This search asks at which strain along [001] under uniaxial stress Li2CdSiS4 (I-4) reaches a volume per atom of 20.04 Å³, within 0.01 Å³. Quantum ESPRESSO with PBE+D3(BJ) supplies the values. The available runs use -3, -2, -1 and 0 %, and nothing lies in between.

Starting at 0 %, we find 20.10 Å³.
The current result is too high. Since stretching a crystal usually gives it more volume, the next run moves to −2 %, which gives 20.04 Å³.
This meets the target of 20.04 Å³ within the tolerance, after two runs in total.